The task is to identify, among 12 crystals of space group Ia-3, a crystal whose density equals 2.670 g/cm³ within 0.500 g/cm³. Calculations are performed with PBE in VASP for one candidate at a time.

The candidates are listed below together with their mean atomic mass, which is known beforehand.

| candidate | mean atomic mass (u) |
|---|---|
| Bi | 209.0 |
| P | 31.0 |
| Re | 186.2 |
| Ni | 58.7 |
| Ir | 192.2 |
| Si | 28.1 |
| As | 74.9 |
| Ag | 107.9 |
| Ge | 72.6 |
| Cu | 63.5 |
| Na | 23.0 |
| Pd | 106.4 |

Among crystals of space group Ia-3, a higher mean atomic mass has in earlier results mostly gone together with a higher density. The search uses this to decide which candidate to try. The search starts with Na, whose density is calculated to be 0.894 g/cm³. The result is below the target, so we continue with Ni, a candidate with a higher mean atomic mass (58.7 u), and obtain 6.922 g/cm³. By a straight line through the last two results, the target lies near a mean atomic mass of 33.5 u. P comes closest among the rest (31.0 u) and gives 2.774 g/cm³. That agrees with the target of 2.670 g/cm³ closely enough, so this is the crystal in question, and the search stops.